In-plane stress of CoNiPt2 (P3m1) as a function of biaxial strain in the (0001) plane

At which biaxial strain in the (0001) plane does the in-plane stress of CoNiPt2 (P3m1) come to 8.963 GPa, within 1.000 GPa? I used PET-OMat-S calculations in UPET 0.3.1 to find out. The answer has to come from runs at -3, -1.5, +1.5 and +3 %, as I cannot run at any other setting.

At -1.5 %, the first run gives -6.652 GPa. The current value is too low. From physics, more stretching needs more tensile stress. The next setting is therefore +1.5 %, and there the value is 5.305 GPa. A straight line through the two latest runs points to about +2.4 %. The nearest available setting is +3 %, where I obtained 9.447 GPa. I accepted this value, since it lies within the tolerance, and made no further runs.